Screening crystals of space group Pm-3m for a wanted value of maximum zone-centre phonon frequency without LO shift

Question: which of these 14 crystals of space group Pm-3m reaches a maximum zone-centre phonon frequency without LO shift of 170.2 cm⁻¹, within 10.0 cm⁻¹? I answer it by calculating candidates one by one with PET-MAD-S 1.6 in UPET 0.3.1. Below is the mean atomic mass of every candidate, known before the search.

| candidate | mean atomic mass (u) |
|---|---|
| Ti4BN3 | 30.54 |
| Sc3AgN | 51.35 |
| Y3CuN | 68.85 |
| Sc3GaC | 43.32 |
| Zn3CdF8 | 38.38 |
| Sc3AlN4 | 27.23 |
| Ba3CdF8 | 56.37 |
| La3ScC | 94.74 |
| Ta3NbC4 | 85.47 |
| Sc3InC | 52.34 |
| Mg3GaP | 34.72 |
| Sc3AlC | 34.77 |
| Ta3VC4 | 80.23 |
| Ti4C3N | 30.19 |

Earlier results for crystals of space group Pm-3m show that those with a higher mean atomic mass mostly have a lower maximum zone-centre phonon frequency without LO shift. I use this to choose the next candidate. My first choice is Ti4C3N, which gives 592.1 cm⁻¹. The result is above the target. Next I try La3ScC, whose mean atomic mass is higher (94.74 u), and obtain 171.5 cm⁻¹. That matches the target of 170.2 cm⁻¹ within the tolerance, so I stop here.